Here we search for the thickness of a film with (110) faces that gives InP (zinc blende) an ionisation energy of 5.613 eV, with a tolerance of 0.010 eV, by running HSE06@PBE calculations in GPAW. Before these calculations, the crystal structures had been relaxed with a different method, PBEsol. Runs are available at 4.2, 8.4, 12.5 and 16.7 Å and at no other settings.

Our starting point is 16.7 Å, which gives 5.564 eV.

The value from the first run, made at the end of the range, is too low. The remaining settings all lie on one side, so 12.5 Å comes next. It yields 5.577 eV.

Since the last step helped but fell short, the next run is at 4.2 Å, further along. It gives 5.764 eV.

With the target between the runs at 4.2 Å and 12.5 Å, the natural next step is 8.4 Å. There we obtain 5.618 eV.

This is within the tolerance of the target, so the search ends here after four runs.